## Determination of the biaxial strain in the (110) plane that gives AlSb (zinc blende) a specified minimum optical phonon frequency

The question considered here is the biaxial strain in the (110) plane at which AlSb (zinc blende) attains a minimum optical phonon frequency of 316.02 cm⁻¹, with a tolerance of 0.80 cm⁻¹. Calculations with r2SCAN, carried out in the unnamed code, are used to answer it. Calculations are available only at -1.5, -0.75, +0.75 and +1.5 %.

The first run, at +1.5 %, gives 302.86 cm⁻¹. A value that is too low at the very edge of the range leaves only one direction open. Accordingly, −0.75 % is tried next, with a result of 316.49 cm⁻¹. With this result inside the tolerance, the search is complete after two runs.